## Picking out a crystal of wanted minimum direct gap from crystals of four elements

The goal is a minimum direct gap of 3.27 eV, within 0.09 eV, among 9 crystals of four elements. Each candidate is calculated in turn, using PBE in VASP 6.6.1. Before these calculations, the crystal structures were relaxed with PBEsol.

Each candidate's mean atomic mass is known beforehand and given below.

| candidate | structure | mean atomic mass (u) |
|---|---|---|
| RbTiCuN2 | P-4m2 | 45.0 |
| ZnCdSi2O6 | R3 | 33.0 |
| LaNb2AgO7 | I-4m2 | 49.5 |
| SiGeSn2O8 | Pmmm | 38.8 |
| MgZnCdO3 | Cm | 41.7 |
| LaYSc2O6 | P-3m1 | 41.4 |
| SrZnNF | P4/nmm | 46.5 |
| Rb2CuBiCl6 | P-3m1 | 65.6 |
| Zr2HfTiSe8 | Amm2 | 86.7 |

Among crystals of four elements, a higher mean atomic mass has mostly gone with a smaller minimum direct gap in earlier results, and the search uses this as a guide. We start with RbTiCuN2, which gives 1.25 eV. Since the result falls short, the next pick has a lower mean atomic mass: ZnCdSi2O6 at 33.0 u, yielding 3.24 eV. With this result, the crystal that was looked for is found after two runs.